For EuO (rock salt), I searched for the share of Eu replaced by Ba that gives a maximum atomic spin moment of 6.831 μB within 0.005 μB, using HSE06 in the unnamed code. Geometries come from an earlier relaxation with PBE. Only 0, 25, 50 and 75 % can be run, and nothing in between.

The initial calculation at 75 % gives 6.854 μB.

Result of the first run is too high, and it was taken at the outermost setting. The search therefore continues on the only side left, with 50 %, giving 6.831 μB.

This meets the target within the tolerance. Total: two runs.